Finding the biaxial strain in the (0001) plane that gives TaSnSe4 (P-3m1) a target density

This search asks at which biaxial strain in the (0001) plane the density of TaSnSe4 (P-3m1) reaches 7.57 g/cm³, within 0.03 g/cm³. PBE+D3(BJ) calculations in VASP answer it. The data set contains runs at -3, -1.5, 0, +1.5 and +3 % only.

The first run, at -1.5 %, gives 7.46 g/cm³.
The current value is too low, and stretching a crystal usually lowers its density. The search therefore continues with -3 %, where it finds 7.63 g/cm³.
Between -3 % and -1.5 % the result passes the target of 7.57 g/cm³, but both values stay outside the tolerance and no further setting is available. The best result is 7.63 g/cm³, at -3 %. A straight line through the two results reaches the target at about -2.5 %.